The task is to find, among 11 crystals that contain oxygen, one whose minimum direct gap is 1.593 eV within 0.100 eV. Candidates are calculated one by one with vdW-DF-cx, using SIESTA. Earlier calculations give the formation energy of each candidate, as listed in the following table.

<table>
<tr><th>candidate</th><th>formation energy (eV/atom)</th></tr>
<tr><td>Ca3SeO2 (I4/mmm)</td><td>-2.6117</td></tr>
<tr><td>LuScSi2O7 (C2)</td><td>-3.2905</td></tr>
<tr><td>NaLaZr2O6 (Amm2)</td><td>-3.4771</td></tr>
<tr><td>TiCdCl2O2 (Pmm2)</td><td>-2.0568</td></tr>
<tr><td>YInO3 (R32)</td><td>-2.7258</td></tr>
<tr><td>GePbO2 (Cm)</td><td>-1.2063</td></tr>
<tr><td>AlGaO3 (Cm)</td><td>-2.5559</td></tr>
<tr><td>SrCaSn2O6 (P4/mmm)</td><td>-2.2625</td></tr>
<tr><td>YAlO3 (R-3c)</td><td>-3.6985</td></tr>
<tr><td>LiNbAlBiO6 (Pm)</td><td>-2.5328</td></tr>
<tr><td>Ba2I2O (Ibam)</td><td>-2.6797</td></tr>
</table>

Within crystals that contain oxygen, earlier results show the minimum direct gap mostly falling as the formation energy rises, so that a higher formation energy points to a smaller minimum direct gap. This guides the selection. For AlGaO3, the first candidate, the calculation gives 3.135 eV. Above the target as it is, this result calls for a crystal with a higher formation energy. The choice falls on TiCdCl2O2, with -2.0568 eV/atom, which gives 2.117 eV. With the last value too high, GePbO2 is taken next, as its formation energy (-1.2063 eV/atom) is higher. The calculation yields 1.335 eV. In this case the search yields no crystal that meets the requirement. According to the calculations and the rule that directed the choice of candidates, the formation energy sought lies between -2.0568 eV/atom and -1.2063 eV/atom. None of the untried crystals has a value there. The closest of the results, 1.335 eV, was obtained for GePbO2 in the course of three runs.